Screening crystals of space group I-42d that contain arsenic by their band gap

Calculations with LAK in VASP 6.6.1 are used to identify which of 8 crystals of space group I-42d that contain arsenic reaches a band gap of 0.300 eV, within 0.060 eV, by taking the candidates one at a time. It should be kept in mind that the geometries come from a prior relaxation with PBEsol.

For each candidate, the mean atomic mass is known in advance, as shown in the following table.

<table>
<tr><th>candidate</th><th>mean atomic mass (u)</th></tr>
<tr><td>MgSiAs2</td><td>50.6</td></tr>
<tr><td>In2AsP</td><td>83.9</td></tr>
<tr><td>MgGeAs2</td><td>61.7</td></tr>
<tr><td>MgSnAs2</td><td>73.2</td></tr>
<tr><td>SnPbAs2</td><td>118.9</td></tr>
<tr><td>CdSnAs2</td><td>95.2</td></tr>
<tr><td>GeSnAs2</td><td>85.3</td></tr>
<tr><td>Ga2AsP</td><td>61.3</td></tr>
</table>

For crystals of space group I-42d that contain arsenic, earlier results suggest that the mean atomic mass and the band gap tend to move in opposite directions: a higher mean atomic mass mostly comes with a smaller band gap. This guides the choice of candidates.

1. The search begins with SnPbAs2, which yields 0.168 eV.
2. Because the last value is too low, the next candidate should have a lower mean atomic mass. CdSnAs2, at 95.2 u, is chosen and yields 0.332 eV.

This is within the tolerance around the target of 0.300 eV, so the crystal sought has been found.